Screening crystals that contain ruthenium by volume per atom

Among 13 crystals that contain ruthenium, we seek one whose volume per atom is 14.4 Å³, to within 0.2 Å³. Runs in the unnamed plane-wave code with HSE06 give the volume per atom candidate by candidate.

The table gives the known mean atomic mass of each candidate.

```
candidate          mean atomic mass (u)
Ti2CuRu (P4/mmm)                     65
Fe2RuSn (F-43m)                      83
TaRuGe (P-6m2)                      118
TiRu2MoN4 (P3m1)                     50
BaCaRuBO6 (F-43m)                    39
CoRu5Sn6 (C2/m)                     106
CuRuMo2 (Cmmm)                       89
Al3Ni2Ru (P-3m1)                     50
Ta2CuRu (Cmmm)                      132
Ir3RuO8 (Immm)                       67
Fe7Ru (Fm-3m)                        61
FeCoRuGe (F-43m)                     72
Pd3RuSi8 (Pm-3m)                     54
```

Earlier results on crystals that contain ruthenium guide the selection. Where the mean atomic mass is higher, the volume per atom is mostly larger as well. We start with Ta2CuRu. Its volume per atom comes out as 15.3 Å³. That is too high, so the next candidate has a lower mean atomic mass: TaRuGe, at 118 u. It gives 15.1 Å³. From a straight line through the last two points, the target falls at a mean atomic mass of about 69 u. We take Ir3RuO8 (67 u), the nearest one left, and get 10.4 Å³. By a straight line through the last two results, the target lies near a mean atomic mass of 110 u. Closest among those left is CoRu5Sn6 with 106 u, and it gives 19.3 Å³. A straight line through the last two results puts the target at a mean atomic mass of about 85 u. Of the remaining candidates, Fe2RuSn comes closest (83 u) and gives 14.5 Å³. That is within the tolerance, so this crystal is the one sought. The search stops here.